## Dependence of the effective electron mass of YGa2InO6 (R3) on share of Ga replaced by Al, with a search for a set value

Calculations with PBE in CP2K serve to establish the share of Ga replaced by Al at which YGa2InO6 (R3) attains an effective electron mass of 0.306 mₑ, within 0.005 mₑ. Structural relaxation preceded the calculations and was carried out with PBEsol. The available runs are restricted to the settings 0, 25, 50, 75 and 100 %.

At 50 %, the first run yields 0.326 mₑ. This is above the target, and a single run does not show in which direction to move. A second run is therefore made at 100 %. It gives 0.381 mₑ.

A straight line through the last two runs reaches the target at about 32 %. The nearest available setting is 25 %, which gives 0.304 mₑ. With this result the target of 0.306 mₑ is met within the tolerance, and the search ends.

The runs described above are listed below in the order in which they were performed.

```
share replaced (%)  electron mass (mₑ)
50                               0.326
100                              0.381
25                               0.304
```